## Finding the share of As replaced by P that gives CoNiAs2 (Pmma) a chosen formation energy

The aim is to find the share of As replaced by P giving CoNiAs2 (Pmma) a formation energy of −0.36 eV/atom, accurate to 0.01 eV/atom. Each run is a PBEsol calculation in GPAW 26.7.0. Only the settings 0, 25, 50, 75 and 100 % are available for runs.

Starting at 0 %, the result is −0.32 eV/atom. The first run used the setting at one end of the range, and its value came out too high. That leaves only the settings on one side, so 50 % is tried next. It gives −0.41 eV/atom. Drawing a straight line through the last two results puts the target at roughly 22 %. We therefore run at 25 %, the closest setting available, and get −0.36 eV/atom. That is close enough to the target of −0.36 eV/atom, and the search stops after three runs.